Which biaxial strain in the (001) plane gives TiCoCu2 (P4mm) a volume per atom of 12.860 Å³, within 0.010 Å³? Runs with PBE in Quantum ESPRESSO 7.5 settle the question. Calculations are available only at the following settings: 0, +0.5, +1 and +1.5 %.

The first run, at 0 %, gives 12.629 Å³.
The result is too low, and because stretching a crystal usually gives it more volume, the next setting is +0.5 %. It yields 12.707 Å³.
A straight line through the two latest runs gives about +1.48 %. Rounded to the nearest setting, +1.5 %, the run yields 12.862 Å³.
The value falls inside the tolerance around the target, 12.860 Å³, and the search ends.